We want the biaxial strain in the (11-20) plane at which Ge5SnN8 (R-3m) has a volume per atom of 10.564 Å³, to within 0.020 Å³, and we find it with MACE-MPA-0 calculations in MACE. Only -2.4, -1.6, -0.8 and 0 % are available as settings for the runs.

The search opens at 0 %, with a result of 10.827 Å³. With the current value too high, we can use a simple physical fact. Stretching a crystal usually gives it more volume. Following this, the search moves to -0.8 % and obtains 10.700 Å³. A straight line through the last two runs reaches the target at about -1.66 %. The nearest available setting is -1.6 %, which gives 10.575 Å³. That is close enough, and the search ends.

The table below lists every run described above, in the order in which they were made.

```
strain (%)  volume per atom (Å³)
0                         10.827
-0.8                      10.700
-1.6                      10.575
```